### Setting the volume per atom of SiGePbC (P3m1) by varying the biaxial strain in the (0001) plane

The volume per atom of SiGePbC (P3m1) depends on the biaxial strain in the (0001) plane. Runs with PBEsol in VASP 6.6.1 are used to find where it comes to 18.661 Å³, within 0.060 Å³. Runs can only be done at -3.6, -2.4, -1.2 and 0 %. Nothing in between is available.

We start at 0 % and obtain 19.733 Å³.
We know that stretching a crystal usually gives it more volume. With the value so far too high, the next setting to try is -1.2 %. It gives 19.359 Å³.
From a linear estimate through the last two points, the target lies near -3.4 %. The closest available setting, -3.6 %, yields 18.629 Å³.
The target of 18.661 Å³ is met within the tolerance, and the search finishes after three runs.